Calculations with PBE in VASP are used to find, among 13 crystals of space group I-42m, a crystal with a minimum direct gap of 0.589 eV, within 0.100 eV. The candidates are treated one at a time. Prior to these calculations, the crystal structures were relaxed with r2SCAN.

The table below gives the mean atomic mass of the candidates, known before the search begins.

| candidate | mean atomic mass (u) |
|---|---|
| ZnAg2SnS4 | 66.01 |
| TiZnCu2Se4 | 69.53 |
| HfZnCu2Se4 | 85.86 |
| SrCaHf2O6 | 58.07 |
| ZrZnCu2Se4 | 74.95 |
| SrHfAl2O6 | 41.61 |
| SrAl2SnO6 | 35.63 |
| Zn4Te3Se | 90.41 |
| SrZrAl2O6 | 32.88 |
| ZnIn2Se4 | 87.27 |
| Cd4Te3Se | 113.93 |
| SrTiAl2O6 | 28.54 |
| Ba6SiGeO10 | 60.26 |

In selecting candidates, use is made of the observation, based on earlier results for crystals of space group I-42m, that a higher mean atomic mass is mostly associated with a smaller minimum direct gap.

As the first candidate, SrCaHf2O6 is calculated, yielding a minimum direct gap of 4.246 eV. The result is above the target, which points to a crystal with a higher mean atomic mass. For Cd4Te3Se, with a mean atomic mass of 113.93 u, the value obtained is 0.586 eV. The deviation from the target lies within the tolerance. This crystal is accordingly the one sought, found after two runs.